We seek the biaxial strain in the (111) plane at which Si3SnC4 (P-43m) has a volume per atom of 11.885 Å³, within 0.020 Å³. The calculations use GFN1-xTB in tblite 0.8.0. The available settings are -1, -0.5, 0, +0.5 and +1 %. No others can be used.

First run: at 0 %, the value is 11.698 Å³. The value so far is too low. We know that stretching a crystal usually gives it more volume. The next setting is therefore +0.5 %. It gives 11.788 Å³. A linear estimate puts the target at about +1.04 %. The closest setting we can use is +1 %. This yields 11.879 Å³. The result is close enough to 11.885 Å³. No further run is needed.